Which of 13 oxygen interstitials has a defect formation energy of -1.28 eV, within 0.30 eV? The defect formation energy is calculated with PBE in CP2K 2026.2, one candidate at a time.

Previous calculations have established the maximum shift of a host atom of all the candidates, which are summarised in the table below.

| candidate | crystal structure | defect | max. shift of a host atom (Å) |
|---|---|---|---|
| ZnAl6Pd | Pmmm | O interstitial, cell of 33 atoms | 0.14 |
| SiGe2Sn | P-4m2 | O interstitial, cell of 33 atoms | 0.58 |
| Cs4TiGeCl12 | R-3m | O interstitial, cell of 37 atoms | 1.09 |
| Si2GeSn3 | P3m1 | O interstitial, cell of 25 atoms | 0.51 |
| K2PtC2 | P-3m1 | O interstitial, cell of 31 atoms | 0.63 |
| MgO | R-3m | O interstitial, −2.4% biaxial strain in the (111) plane, cell of 33 atoms | 0.69 |
| BaSr2Ti3O9 | P4/mmm | O interstitial, cell of 31 atoms | 0.48 |
| ZrSO | P4/nmm | O interstitial, cell of 25 atoms | 0.51 |
| LuNiSb | half-Heusler | O interstitial, cell of 25 atoms | 0.47 |
| SnO2 | P4_2/mnm | O interstitial, cell of 25 atoms | 0.73 |
| Hf3SnO8 | P-43m | O interstitial, cell of 25 atoms | 1.13 |
| ZnSe | zinc blende | O interstitial, cell of 33 atoms | 0.75 |
| CaHfAs2 | R-3m | O interstitial, −0.5% biaxial strain in the (0001) plane, cell of 29 atoms | 0.37 |

Among oxygen interstitials, previous calculations indicate that a larger maximum shift of a host atom usually goes with a higher defect formation energy. This trend informs which candidate to examine next.

1. Calculated first, the O interstitial in Hf3SnO8 has a defect formation energy of 2.03 eV.
2. The last result lies above the target, which points to a crystal with a smaller maximum shift of a host atom. The O interstitial in ZnSe, at 0.75 Å, produces 0.36 eV.
3. The target should lie near a maximum shift of a host atom of 0.38 Å, by a straight line through the last two results. The O interstitial in CaHfAs2 has 0.37 Å, the nearest value left. The calculation gives -1.80 eV.
4. Linear estimation gives a maximum shift of a host atom of about 0.46 Å for the target. Among the candidates left, the O interstitial in LuNiSb lies nearest at 0.47 Å, and its result is -1.18 eV.

This crystal fulfils the requirement, and no further candidates need to be examined.